The question is at which strain along [1-100] under uniaxial stress the density of BN (P6_3/mmc) reaches 2.317 g/cm³, within 0.004 g/cm³. I answered it with rev-vdW-DF2 calculations in Quantum ESPRESSO 7.5. The set of possible settings is fixed: -1.5, 0, +1.5 and +3 %.

The first run, at 0 %, gives 2.291 g/cm³. So far the value is too low. The next setting follows from the fact that stretching a crystal usually lowers its density, which points to −1.5 %. Its result is 2.320 g/cm³. This is close enough to 2.317 g/cm³, and the search ends after two runs.